### Determination of the pressure at which Ni (fcc) attains a specified volume per atom

The aim is a volume per atom of 10.45 Å³ (tolerance 0.05 Å³) for Ni (fcc), to be reached by adjusting the pressure. All runs are carried out with VASP 6.6.1 at the PBE level. Runs are limited to the following settings: 0, 3, 6 and 12 GPa.

The search is begun at 6 GPa, where 10.56 Å³ is found. The current value being too high, the next setting is taken on the side indicated by the fact that pressure lowers the volume per atom. At 12 GPa, 10.30 Å³ is found. No available setting gives a result within the tolerance. The target of 10.45 Å³ lies between the results for 6 GPa and 12 GPa, which are neighbouring settings, but neither result is close enough. The closest is obtained at 6 GPa, with 10.56 Å³. A straight line between the two results reaches the target at about 8.5 GPa.